This search covers 14 crystals that contain yttrium. The target is a volume per atom of 12.94 Å³, within 0.30 Å³. PBEsol calculations in VASP 6.6.1 are run for one candidate at a time. The following table gives the mean atomic mass of all candidates. These values were available before the search.

```
candidate     structure  mean atomic mass (u)
Y2Ti2O7           Fd-3m                    35
YScTa2Ga4As4       C222                    90
YMnCo              Imma                    68
YSc2AlN4           P2/m                    33
YAl2N3             C2/c                    31
Y3GaN4               Pm                    49
GdYO3              P3m1                    59
Y5Bi3          P6_3/mcm                   134
LaYCo2Si2          P4mm                    67
Y4AlInN6           P3m1                    48
YScN2          I4_1/amd                    40
YIn3N4             Pmmm                    61
Y3Al3Ni2Pd          P-6                    63
YAlGa2N4            R3m                    39
```

Earlier results for crystals that contain yttrium show that those with a higher mean atomic mass mostly have a larger volume per atom. This trend guides the choice of candidates. The first candidate is YAlGa2N4. Its volume per atom comes out as 10.35 Å³. The value is below the target. The next candidate needs a higher mean atomic mass. GdYO3 has 59 u and gives 13.56 Å³. Too high, so we move to a lower mean atomic mass. The candidate is Y3GaN4, at 49 u. The calculation yields 15.61 Å³. Against the trend, Y3GaN4 gives a result further from the target. The search goes on, with mean atomic mass as a guide but not a rule. Since the value exceeded the target, YScN2, with its lower mean atomic mass of 40 u, was taken next, giving 12.79 Å³. This is the crystal that was looked for. No further candidates need to be checked.